A search of crystals that contain oxygen for a prescribed band gap

This entry searches 13 crystals that contain oxygen for a band gap of 7.131 eV, allowing a deviation of 0.300 eV. Each candidate is calculated separately with HSEsol in VASP. Structural relaxation preceded these calculations and was carried out with PBEsol.

The mean atomic mass is already known for each candidate and is listed below:

```
candidate   structure  mean atomic mass (u)
Zn2Al3GaO8       R-3m                 29.24
InCuSnO4       Pmc2_1                 51.58
BaZrSnPbO6       Pmm2                 65.05
SrCaCr2O5        Pmmm                 34.63
Sc2O3            C2/m                 27.58
HfTi3O8            Cm                 37.51
Ba3Ti2SnO9       Cmmm                 51.36
LaCo3B4O12        R32                 27.55
Pb2O3          P2_1/c                 92.48
SiO2         P4_32_12                 20.03
MgZn3O4           R3m                 35.56
Li3PO4         Pmn2_1                 14.47
TiSnPb2O6        Amm2                 67.70
```

Among crystals that contain oxygen, a higher mean atomic mass has generally gone together with a smaller band gap in earlier results, and the search makes use of this. The first calculation concerns LaCo3B4O12, and the result is 3.823 eV. The value lies below the target. The search therefore turns to Li3PO4, whose mean atomic mass of 14.47 u is lower, and obtains 7.864 eV. The last two results, joined by a straight line, suggest a mean atomic mass of about 16.84 u. Among the candidates not yet calculated, SiO2 (20.03 u) is closest. It gives 7.310 eV. This crystal is the one sought, and the search concludes after three runs.